Biaxial strain in the (0001) plane as a route to a target Fermi velocity in Tl (hcp)

Calculations with PBE in Elk 10.4.9 are used to find at which biaxial strain in the (0001) plane the Fermi velocity of Tl (hcp) comes to 10.757 ×10⁵ m/s, within 0.020 ×10⁵ m/s. Runs could be performed at -1, -0.5, 0, +0.5 and +1 % and at no other settings.

A first calculation at 0 % gives 10.521 ×10⁵ m/s.

This is too low, and one run does not show which way to go, so a second run is made at -0.5 %. It gives 10.638 ×10⁵ m/s.

Drawing a straight line through the last two results puts the target near -1.01 %, so the next run is at -1 %, the closest setting available. It gives 10.757 ×10⁵ m/s.

That result is within the tolerance, and no further runs were needed.

The runs described above are collected in the table below, in the order in which they were carried out.

| strain (%) | mean Fermi velocity (×10⁵ m/s) |
|---|---|
| 0 | 10.521 |
| -0.5 | 10.638 |
| -1 | 10.757 |